## Ti4NiPt3Si8 (Pm): transverse strain against strain along [001] under uniaxial stress

At what strain along [001] under uniaxial stress does the transverse strain of Ti4NiPt3Si8 (Pm) reach 0.40 %, within 0.07 %? To be settled by PBE calculations in the unnamed plane-wave code. Only -2, -1, +1 and +2 % can be run, and nothing else is available.

First run at +1 %: -0.34 %. As the value is too low and a crystal that is stretched in one direction usually shrinks across it, the search moves to -1 %. This gives 0.36 %. This is close enough to 0.40 %, so the search ends here, after two runs.